# Mg2ZnC3N6 (C2/m): finding the pressure that gives the wanted lattice parameter c

The task: find the pressure at which Mg2ZnC3N6 (C2/m) has a lattice parameter c of 4.7533 Å, within 0.0200 Å. We use PBEsol in the unnamed plane-wave code for each run. The calculations can be done at 0, 4, 8 and 16 GPa. No other settings are available.

Our first setting is 0 GPa. It gives 5.0594 Å. The last value was too high. Since pressure usually shortens the lattice parameters, the right move is toward 8 GPa. The result there is 4.7653 Å. Good, that is within the tolerance. No more runs are needed.